Using G0W0@PBE in ABINIT, I calculate the minimum direct gap of 8 crystals that contain sodium one by one until one comes to 6.755 eV, within 0.200 eV. All calculations start from structures relaxed with another method, r2SCAN.

The following table gives the known mean atomic mass of every candidate.

```
candidate,mean atomic mass (u)
RbNaH2 (P4/mmm),27.62
NaPbI3 (cubic perovskite),122.18
NaAuH2S2 (Pm),47.68
NaMgBi (P4/nmm),85.42
Na2Se (antifluorite),41.65
NaBr (rock salt),51.45
NaCl (rock salt),29.22
NaF (rock salt),20.99
```

Among crystals that contain sodium, earlier results show that a higher mean atomic mass mostly comes with a smaller minimum direct gap. So I use the mean atomic mass to decide which candidate to try.

1. The first candidate is NaF, and its minimum direct gap comes out as 10.906 eV.
2. Too high. The next candidate should have a higher mean atomic mass, so I pick NaBr (51.45 u), which gives 6.676 eV.

This is the crystal I was looking for, so the search ends after two runs.